Solving for the biaxial strain in the (001) plane at which Al2In2BAs5 (Cm) reaches a target density

We seek the biaxial strain in the (001) plane at which Al2In2BAs5 (Cm) has a density of 4.955 g/cm³, within 0.009 g/cm³. The calculations use PBEsol in VASP 6.6.1. We can run the calculation at -3, -2, -1 and 0 %, and at no other setting.

The first run is at −2 %. It gives 5.017 g/cm³. The value so far is too high. We know that stretching a crystal usually lowers its density. The next setting is therefore 0 %. It gives 4.905 g/cm³. Draw a straight line through the last two points. It meets the target near −0.9 %. At −1 %, the closest setting, we get 4.959 g/cm³. This matches the target of 4.955 g/cm³ within the tolerance. The search ends after three runs.

The table lists every run described above, in the order in which it was made.

```
strain (%)	density (g/cm³)
-2	5.017
0	4.905
-1	4.959
```